Calculations with PBEsol in ABINIT 10.8.3 were used to determine at which pressure the lattice parameter c of MoC (WC type) comes to 2.779 Å, within 0.002 Å. Runs are available at 0, 5, 10, 15 and 20 GPa and at no other settings, which means the setting in question can only be one of these.

Starting at 0 GPa, the calculation gives 2.808 Å. It is known that pressure usually shortens the lattice parameters. With the current value too high, this pointed the search toward 10 GPa, and the run there gave 2.789 Å. Drawing a straight line through the two most recent points puts the target at roughly 15.3 GPa, and the run at 15 GPa, the nearest available setting, yields 2.780 Å. With 2.780 Å at 15 GPa, the target of 2.779 Å is met, after three runs in total.